The task was to find the pressure at which the volume per atom of Co3Ni4Pd8Pt (R3m) reached 12.685 Å³, within 0.050 Å³. This was answered with calculations using CHGNet 0.3.0 in the chgnet package. Calculations were possible only at 0, 4, 8 and 16 GPa, so the search was restricted to these settings.

We started at 0 GPa, which gave 13.660 Å³. The next setting followed from physics: pressure lowers the volume per atom. As the value was too high, we ran 8 GPa, which gave 13.112 Å³. Drawing a straight line through the last two results gave about 14.2 GPa for the target. The run at 16 GPa, the nearest possible setting, gave 12.664 Å³. This met the requirement, and no further runs were made.